For Y2HfO5 (Cmcm), the biaxial strain in the (001) plane is to be found at which the minimum direct gap comes to 4.618 eV, with a tolerance of 0.020 eV. The runs are done with r2SCAN in VASP. No settings other than -1.2, 0, +1.2 and +2.4 % are accessible for the runs.

The first run is made at 0 %, and 4.895 eV is obtained. This lies above the target. To see which way to go, a second run is made at +1.2 %, which gives 4.764 eV. The linear estimate from the last two runs is about +2.5 %. At +2.4 %, the closest setting available, 4.615 eV is obtained. Since the tolerance is satisfied, the search stops at this point, after three runs.

All runs described above are listed in the table below, in the order in which they were carried out.

```
strain (%),minimum direct gap (eV)
0,4.895
1.2,4.764
2.4,4.615
```